Searching crystals that contain oxygen for a given density

Target: density equal to 4.00 g/cm³ within 0.20 g/cm³, among 9 crystals that contain oxygen. Method r2SCAN, code VASP 6.6.1, one candidate per run.

Known beforehand for each candidate is its mean atomic mass:

| candidate | structure | mean atomic mass (u) |
|---|---|---|
| Sc2O3 | P-3m1 | 28 |
| BaSrMn2O6 | P-3m1 | 43 |
| Cs2AgAuO2 | C2/m | 100 |
| Na3SbO4 | I-43m | 32 |
| ScNbPb2O6 | Amm2 | 65 |
| GaInO3 | P6_3/mmc | 47 |
| Au6AsPO8 | P23 | 88 |
| NaPbO2 | P4/mmm | 66 |
| K2TaNbO6 | Pmm2 | 45 |

In crystals that contain oxygen, the mean atomic mass and density have mostly moved together in earlier results: a higher mean atomic mass, a higher density. That is used to pick the next candidate.

The first run, for Au6AsPO8, gives 10.22 g/cm³.

That is above target. Next is Sc2O3, with a lower mean atomic mass of 28 u. Result: 4.13 g/cm³.

That is close enough to 4.00 g/cm³ to be within the tolerance, so this crystal is the one sought.